With PET-MAD-S 1.6 in UPET, 9 crystals of space group Cmmm are calculated one at a time until a transverse speed of sound within 0.10 km/s of 2.00 km/s is found. The mean nearest-neighbour distance of each candidate is known from earlier calculations and is listed below.

```
candidate  mean nearest-neighbour distance (Å)
W2MoS9                                   2.327
Ti3CN2                                   2.128
W2MoO9                                   1.896
WMo                                      2.739
W2MoSe9                                  2.446
LaWB4                                    2.060
V5Al                                     2.540
CaZnCu4                                  2.563
In2Ag9Au                                 2.925
```

For crystals of space group Cmmm, previous results show that the transverse speed of sound is mostly lower where the mean nearest-neighbour distance is larger. The next candidate is chosen with this in mind.

The calculation of V5Al, as first candidate, yields 3.16 km/s.

The result exceeds the target. The next candidate therefore has a larger mean nearest-neighbour distance: WMo (2.739 Å), which gives 2.76 km/s.

Above target. Next: In2Ag9Au, larger mean nearest-neighbour distance (2.925 Å). Result: 1.52 km/s.

No crystal was found to meet the target of 2.00 km/s. According to the rule governing the search and the values obtained so far, the required mean nearest-neighbour distance lies between 2.739 Å and 2.925 Å, and none of the untried candidates lies within that span. Closest recorded value: 1.52 km/s, for In2Ag9Au.